Among 11 films that contain calcium, one with a work function of 3.079 eV is sought. The tolerance is 0.040 eV. Candidates are calculated one after another with PBEsol in the unnamed plane-wave code.

The mean nearest-neighbour distance of each candidate is known from earlier calculations. The table lists these values.

```
candidate           crystal structure                     film  mean nearest-neighbour distance (Å)
CaLi4Y(10-10)                       –   11 Å, Y at the surface                                 3.13
Ca4Bi2O(100)                   I4/mmm                   11.7 Å                                 2.67
BaCaLi4(10-10)                      –  11 Å, Ba at the surface                                 3.14
CaMg2(10-10)                 P6_3/mmc                   16.2 Å                                 3.21
Ca5Co6Ni4Si10(100)                  –  10 Å, Ni at the surface                                 2.37
CaCu2O3(100)                     Pmmn                    6.1 Å                                 1.90
CaFe2As2(100)                  I4/mmm                    5.9 Å                                 2.41
CaPdBN(100)                    P4/nmm                    9.3 Å                                 1.82
Sr2Ca2Bi2O(100)                  Imm2                    7.2 Å                                 2.69
Ca2Mg3Cu20P10(001)                  –   9 Å, Ca at the surface                                 2.31
Ca3V3Se2O7(100)                     –   8 Å, Se at the surface                                 1.99
```

For films that contain calcium, earlier results link mean nearest-neighbour distance and work function. A higher value of one mostly comes with a lower value of the other. The choice of candidates follows this.

The first candidate is BaCaLi4(10-10). Its work function comes out as 2.292 eV.

This is below the target. The next crystal is Ca4Bi2O(100), whose mean nearest-neighbour distance of 2.67 Å is smaller. It gives 3.317 eV.

A linear estimate from the last two results gives a mean nearest-neighbour distance of about 2.78 Å. The closest remaining candidate is Sr2Ca2Bi2O(100), with 2.69 Å. Its result is 3.334 eV.

Contrary to the rule of thumb, Sr2Ca2Bi2O(100) moved the result away from the target. Other factors besides the mean nearest-neighbour distance play a part. The search goes on from here. With the result too high, CaLi4Y(10-10) is chosen for its larger mean nearest-neighbour distance of 3.13 Å. It yields 3.100 eV.

The result for CaLi4Y(10-10) is 3.100 eV. This meets the target.